For KLaO2 (R-3m) I wanted the pressure at which the minimum direct gap reaches 3.575 eV, within 0.010 eV. I searched for it with PBEsol calculations in Quantum ESPRESSO. The available settings are 0, 2.5, 5 and 7.5 GPa. No runs are possible between or beyond these values.

My first run was at 2.5 GPa. It gave 3.666 eV.

The result lies above the target, but one run says nothing about the direction, so I added a run at 5 GPa. That gave 3.576 eV. Since this lies within the tolerance, no further runs were needed. The search took two runs in total.